The task is to pick from 14 crystals of three elements the one whose mean nearest-neighbour distance comes within 0.04 Å of 1.91 Å. Calculations with PET-OMat-S in UPET 0.3.1 are run for one candidate at a time.

The table below gives the mean atomic mass of each candidate, which is known in advance.

```json
[
  {"candidate": "Er2H2C", "structure": "I-4m2", "mean atomic mass (u)": 69.7},
  {"candidate": "ZrHfO4", "structure": "I4_1/a", "mean atomic mass (u)": 55.6},
  {"candidate": "CoNi7Si4", "structure": "P-3m1", "mean atomic mass (u)": 48.5},
  {"candidate": "MgAgN", "structure": "P6_3/mmc", "mean atomic mass (u)": 48.7},
  {"candidate": "Ti2AlAg", "structure": "P4/mmm", "mean atomic mass (u)": 57.6},
  {"candidate": "CsBaSb4", "structure": "Pm", "mean atomic mass (u)": 126.2},
  {"candidate": "RbCd6Au4", "structure": "P-6m2", "mean atomic mass (u)": 140.7},
  {"candidate": "Ru4GeB", "structure": "P4mm", "mean atomic mass (u)": 81.3},
  {"candidate": "ZnCdO2", "structure": "R3m", "mean atomic mass (u)": 52.4},
  {"candidate": "VAgO3", "structure": "R-3", "mean atomic mass (u)": 41.4},
  {"candidate": "Mg2TeSe", "structure": "I-42d", "mean atomic mass (u)": 63.8},
  {"candidate": "Nb2CuIr", "structure": "Pmm2", "mean atomic mass (u)": 110.4},
  {"candidate": "ZrTi3Si4", "structure": "Cmc2_1", "mean atomic mass (u)": 43.4},
  {"candidate": "TmVO4", "structure": "I4_1/amd", "mean atomic mass (u)": 47.3}
]
```

The search is guided by a trend seen in earlier results for crystals of three elements. In these, the ones with a higher mean atomic mass mostly have a larger mean nearest-neighbour distance as well. We start with RbCd6Au4, for which the calculation gives 2.92 Å. The value lies above the target, so the next candidate should have a lower mean atomic mass. We take Ti2AlAg, with 57.6 u, and obtain 2.81 Å. We are above the target and therefore move to a lower mean atomic mass. For ZrTi3Si4, at 43.4 u, we find 2.51 Å. Since the result is too high, we choose VAgO3, whose mean atomic mass of 41.4 u is lower. The calculation gives 1.91 Å. With this result the search ends, since the crystal matches the target of 1.91 Å.